Setting the maximum zone-centre phonon frequency without LO shift of Ge (P6_3/mmc) by way of the biaxial strain in the (0001) plane

The target for Ge (P6_3/mmc) is a maximum zone-centre phonon frequency without LO shift of 290 cm⁻¹, within 1 cm⁻¹. The setting to find is the biaxial strain in the (0001) plane, and PET-OMat-S calculations in UPET 0.3.1 are used for it. The available settings are -3, -2, -1 and 0 %, and no others.

We start at -1 % and get 284 cm⁻¹. The value is below the target. To see which way the setting acts, we try 0 % and get 276 cm⁻¹. Going by a straight line through the last two results, the target should be near -1.8 %. At -2 %, the nearest setting, we get 290 cm⁻¹. That matches 290 cm⁻¹ within the tolerance, so no more runs are needed.